### Mean nearest-neighbour distance of In4SeSO4 (P-6m2) as a function of biaxial strain in the (0001) plane

Goal: find the biaxial strain in the (0001) plane at which In4SeSO4 (P-6m2) has a mean nearest-neighbour distance of 2.323 Å, within 0.001 Å. We use PBEsol calculations in Quantum ESPRESSO. Values are available at -1, -0.5, 0, +0.5 and +1 %. Other settings have no entries.

The first run, at 0 %, gives 2.308 Å. The last value was too low. It is known that stretching a crystal usually moves its atoms apart. The next run therefore uses +1 %, and the result is 2.323 Å. The target is met within the tolerance. The search ends after two runs.